Screening crystals of space group I-42d for a given elastic constant C33

Here is how I searched 12 crystals of space group I-42d for an elastic constant C33 of 92 GPa, to within 3 GPa. Each candidate was calculated separately with LDA in SIESTA. Earlier calculations give the formation energy for each candidate, as follows:

\begin{tabular}{lr}
\hline
candidate & formation energy (eV/atom) \\
\hline
ZnGeAs2 & -0.07 \\
MgCdTe2 & -0.55 \\
NaAlSe2 & -1.08 \\
ZnSnAs2 & -0.09 \\
MgSiAs2 & -0.31 \\
GaAgTe2 & -0.14 \\
AlAuTe2 & -0.13 \\
TlCuTe2 & 0.02 \\
NaAlTe2 & -0.67 \\
InAgSe2 & -0.33 \\
SiS2 & -0.87 \\
AlAgTe2 & -0.24 \\
\hline
\end{tabular}

Among crystals of space group I-42d, a higher formation energy has mostly gone with a higher elastic constant C33 in earlier results. I let that steer which candidate to try. First up was InAgSe2, at 73 GPa. Too low. Next I took ZnGeAs2, whose formation energy is higher (−0.07 eV/atom), and got 103 GPa. A linear estimate from the two latest results gives a formation energy near −0.17 eV/atom. I picked GaAgTe2, whose formation energy of −0.14 eV/atom is closest, and found 70 GPa. The last two points, on a straight line, suggest a formation energy of about −0.09 eV/atom. Among those left, ZnSnAs2 is nearest with −0.09 eV/atom. It came out at 94 GPa. So this one fits, and I did not need to look further.